Among 9 single layers, we look for one whose minimum direct gap is 1.16 eV, allowing 0.03 eV. Each candidate's minimum direct gap is calculated in turn using rVV10 in VASP 6.6.1. We begin from the mean nearest-neighbour distances obtained in earlier calculations, shown for each candidate in the table that follows.

```
candidate	mean nearest-neighbour distance (Å)
SbSe2	2.5598
WMoSe4	2.5739
SiS2	2.3367
Bi2Te3	3.1526
MoSe2	2.5726
GaInSe2	2.5653
InSbSe3	2.8213
MoSeS	2.4845
Hf4SeS7	2.5750
```

Among single layers, a larger mean nearest-neighbour distance has mostly gone together with a smaller minimum direct gap in earlier results. This trend, which we apply only within single layers, guides our choice.

The first candidate is GaInSe2, whose minimum direct gap comes out at 1.79 eV. The result is too high, so we pick Bi2Te3, which has a larger mean nearest-neighbour distance of 3.1526 Å. Its calculation gives 0.99 eV. The value is too low. A smaller mean nearest-neighbour distance should help, so we take InSbSe3, whose mean nearest-neighbour distance is 2.8213 Å, and obtain 1.17 eV. This crystal satisfies the target of 1.16 eV, which ends the search.